Finding the biaxial strain in its plane for a target electron affinity in Sn2SeS3 (single layer)

The question is at which biaxial strain in its plane the electron affinity of Sn2SeS3 (single layer) reaches 5.30 eV, within 0.01 eV. Calculations with PBE in the unnamed code answer it. We can run calculations at the following settings only: 0, +0.75, +1.5 and +3 %.

The first setting tried is +3 %. The calculation gives 5.42 eV. With the starting setting at the edge of what is available and its result above the target, the search can only proceed in one direction. It moves to +0.75 %, where the calculation returns 5.33 eV.

Drawing a straight line through the last two results gives about 0.00 % for the target. The nearest setting available is 0 %. It yields 5.30 eV. This meets the target. At 0 %, the value is 5.30 eV.

Here is the complete list of runs described above. They appear in the order in which they were carried out.

```
strain (%)	electron affinity (eV)
3	5.42
0.75	5.33
0	5.30
```